Among 12 crystals of space group P6/mmm, we look for a volume per atom of 34.76 Å³, within 0.90 Å³, and run PBE in the unnamed code on one candidate at a time. For every candidate, we know the mean atomic mass in advance, as the table shows.

```
candidate  mean atomic mass (u)
Ir4Mo                     173.0
ScSi2O3                    24.9
SiBN2                      16.7
Si2BiTe2                  104.1
KP5                        32.3
Si5C                       25.4
ScInS3                     51.2
Zn2Bi                     113.2
ScSiS4                     33.5
Yb                        173.1
HfTeSe5                   100.1
Lu3Pt2                    183.0
```

The choice follows a trend in earlier results for crystals of space group P6/mmm: a higher mean atomic mass usually comes with a larger volume per atom.

The first candidate is Si2BiTe2, and its volume per atom comes out as 27.23 Å³. Since the value lies below the target, we choose a higher mean atomic mass and calculate Ir4Mo (173.0 u), which gives 18.02 Å³. Contrary to the rule of thumb, Ir4Mo takes the value further from the target. The mean atomic mass alone does not decide the outcome, and we continue. Since the value lies below the target, we choose a higher mean atomic mass and calculate Lu3Pt2 (183.0 u), which gives 34.80 Å³. That matches the target of 34.76 Å³, and the search stops after three runs.